The question is at which biaxial strain in the (11-20) plane the volume per atom of Co3Ni2Si10 (R-3m) reaches 13.024 Å³, within 0.020 Å³. I approached it with MACE-MPA-0 calculations in MACE 0.3.16. Calculations can only be run at the following settings: -2.4, -1.6, -0.8 and 0 %.

At -1.6 %, the calculation gives 12.912 Å³. Because stretching a crystal usually gives it more volume, and the current value is too low, the appropriate next step is 0 %. The run there gives 13.144 Å³.

Linearly, the target would be reached at about -0.83 %. The nearest setting available is -0.8 %, and it yields 13.028 Å³. This meets the target within the tolerance. The search is complete after three runs.